Screening crystals of the CsCl type that contain ruthenium by transverse speed of sound

Using GPAW with LDA, candidates from 8 crystals of the CsCl type that contain ruthenium are calculated one by one until the transverse speed of sound matches 2.94 km/s within 0.04 km/s. Known from earlier calculations, the mean nearest-neighbour distance of each candidate is given in the following table.

| candidate | mean nearest-neighbour distance (Å) |
|---|---|
| ScRu | 2.714 |
| VRu | 2.553 |
| HfRu | 2.755 |
| AlRu | 2.560 |
| GaRu | 2.572 |
| RuSi | 2.509 |
| RuGe | 2.579 |
| ZrRu | 2.773 |

The choice is guided by earlier results for crystals of the CsCl type that contain ruthenium, where a lower transverse speed of sound is mostly found together with a larger mean nearest-neighbour distance.

We start with AlRu. Its transverse speed of sound comes out as 3.80 km/s.

Since the result is too high, we pick a crystal with a larger mean nearest-neighbour distance, namely ZrRu (2.773 Å), and get 2.94 km/s.

The result for ZrRu is 2.94 km/s, which meets the target. That makes two runs in all.